### Crystals that contain cadmium: selection by transverse speed of sound

The aim is to find which of 15 crystals that contain cadmium has a transverse speed of sound of 1.64 km/s, within 0.03 km/s. The transverse speed of sound is calculated with PET-OMat-S in UPET 0.3.1, one candidate at a time.

From earlier calculations, the mean nearest-neighbour distance is known for every candidate. The values are shown below.

| candidate | mean nearest-neighbour distance (Å) |
|---|---|
| MgCdSeS (P3m1) | 2.53 |
| ZnCd2HgSe4 (Cm) | 2.59 |
| Mg2Cd2TeSe3 (C2) | 2.65 |
| Cd5TeSe3S (Imm2) | 2.68 |
| Mg7Zn2CdSe4S6 (P1) | 2.46 |
| Zn6Cd2TeSeS6 (Pm) | 2.41 |
| MgCd3HgSe5 (Cm) | 2.65 |
| Cd6Te3Se2S (P3m1) | 2.72 |
| HgCdTe2 (P-4m2) | 2.88 |
| Cd5HgSe4S2 (P3m1) | 2.64 |
| Cd5HgSeS5 (P31m) | 2.58 |
| Mg2ZnCdO4 (R-3m) | 2.18 |
| CdS (wurtzite) | 2.57 |
| Cd4SeS3 (P-43m) | 2.59 |
| MgZnCd2Te4 (Cm) | 2.76 |

Among crystals that contain cadmium, a larger mean nearest-neighbour distance has mostly gone with a lower transverse speed of sound in earlier results, and the search makes use of this. The first calculation is made for Cd4SeS3 and yields 1.90 km/s. The value exceeds the target. The next choice is Cd5TeSe3S, which has a larger mean nearest-neighbour distance of 2.68 Å, and the calculation gives 1.71 km/s. A straight line fitted to the previous two results reaches the target at a mean nearest-neighbour distance of about 2.71 Å. Of those not yet calculated, Cd6Te3Se2S (2.72 Å) comes nearest and yields 1.63 km/s. This is close enough to the target of 1.64 km/s, and the search among the crystals ends here.